Suppose we need the Drude plasma energy of Li (fcc) to be 6.58 eV, within 0.01 eV. We find the biaxial strain in the (110) plane that achieves this by calculating with PBEsol in the unnamed code at one setting after another. The calculations can only be run at the following settings: 0, +1.2, +2.4 and +3.6 %.

The first run, at +3.6 %, gives 6.53 eV. We started at the edge of the range of settings. That result was too low, which left only the settings on one side as candidates. Of these, +1.2 % came next, with a result of 6.62 eV. A straight line through the last two runs reaches the target at about +2.3 %. The nearest available setting is +2.4 %, which gives 6.58 eV. The value is within the tolerance, which completes the search after three runs.

Here are the same runs again as a table, in the order in which they were made.

<table>
<tr><th>strain (%)</th><th>Drude plasma energy (eV)</th></tr>
<tr><td>3.6</td><td>6.53</td></tr>
<tr><td>1.2</td><td>6.62</td></tr>
<tr><td>2.4</td><td>6.58</td></tr>
</table>